# Selecting from crystals that contain scandium by band gap

This search aims to identify, among 14 crystals that contain scandium, one whose band gap equals 1.65 eV within 0.10 eV. The band gap of each candidate is computed individually with PBE in VASP.

For each candidate, the mean nearest-neighbour distance has already been calculated. The values are as follows.

| candidate | structure | mean nearest-neighbour distance (Å) |
|---|---|---|
| Y2ScAlN4 | I4/mmm | 2.28 |
| Sc2Se3 | Pnma | 2.76 |
| Cs2KScH6 | Fm-3m | 2.35 |
| LaSc2BO6 | R32 | 1.80 |
| Sc2Al2GaN5 | C2/m | 2.08 |
| Y4MgScOs2 | R-3m | 3.05 |
| ScAu2 | cubic Laves | 2.92 |
| ScGa2InN4 | R3m | 2.21 |
| ScNbNi2 | Pm | 2.62 |
| ScP | zinc blende | 2.57 |
| Sc5PtSb3 | P6_3/mcm | 2.88 |
| BaScAlB2O7 | R3 | 1.59 |
| ScAl3Ga2B2N8 | Cm | 1.74 |
| LiSc2Pt | Heusler | 2.86 |

For crystals that contain scandium, the band gap is mostly smaller where the mean nearest-neighbour distance is larger, according to earlier results. This relation informs the selection. Beginning with LiSc2Pt, the calculation yields a band gap of 0.00 eV. As the value is too low, a candidate with a smaller mean nearest-neighbour distance is selected, namely Cs2KScH6, with 2.35 Å. Its result is 2.84 eV. A linear estimate through the last two points indicates a mean nearest-neighbour distance of about 2.56 Å for the target. The remaining candidate nearest to this is ScP, at 2.57 Å, which gives 1.62 eV. This satisfies the tolerance, so the crystal is the one sought. The search required three runs in total.